### Setting the pressure to match a wanted lattice parameter a for Ti2V3MoN6 (P3m1)

We want to find the pressure at which Ti2V3MoN6 (P3m1) has a lattice parameter a of 2.9064 Å, give or take 0.0020 Å. The runs use MACE-MPA-0 in MACE. Only the following settings are available for runs: 0, 5, 10 and 15 GPa.

To begin, we calculate at 0 GPa. The result is 2.9343 Å. The current result is too high. It is known that pressure usually shortens the lattice parameters, so the search continues with 5 GPa. This gives 2.9200 Å. A straight line through the last two runs reaches the target at about 9.8 GPa. The nearest available setting is 10 GPa, which gives 2.9072 Å. This meets the target within the tolerance. The search took three runs in total.